### Finding a prescribed formation energy within crystals that contain tungsten

We look among 11 crystals that contain tungsten for one with a formation energy of -0.699 eV/atom, within 0.080 eV/atom. The candidates are calculated one after the other with r2SCAN+rVV10, using the unnamed plane-wave code. The mean atomic mass is already known for every candidate and is listed in the table below.

| candidate | mean atomic mass (u) |
|---|---|
| MgWO4 (P2/c) | 45 |
| V2W2Te3S5 (Cm) | 84 |
| W3Te5Se (Cm) | 141 |
| NbWTeSe3 (P3m1) | 107 |
| ReW3Te4Se4 (P3m1) | 130 |
| WO3 (P6/mmm) | 58 |
| TaWC (P3m1) | 126 |
| LiWBiO6 (Imma) | 55 |
| WMoTe4 (Cm) | 132 |
| CoW (P4/mmm) | 121 |
| Nb4WCN4 (R3m) | 62 |

The choice is guided by earlier results for crystals that contain tungsten, in which those with a higher mean atomic mass mostly have a higher formation energy as well. Starting with TaWC, we obtain a formation energy of -0.399 eV/atom. As the result lies above the target, the next choice is CoW, with a lower mean atomic mass of 121 u. It gives 0.181 eV/atom. The result for CoW runs against the expected tendency and moves away from the target. Other things besides mean atomic mass must play a part, so the search continues. Since the value exceeds the target, the next candidate should have a lower mean atomic mass. This is V2W2Te3S5, at 84 u, which yields -0.704 eV/atom. The result fits the target, so this is the crystal in question. In all, three runs were made.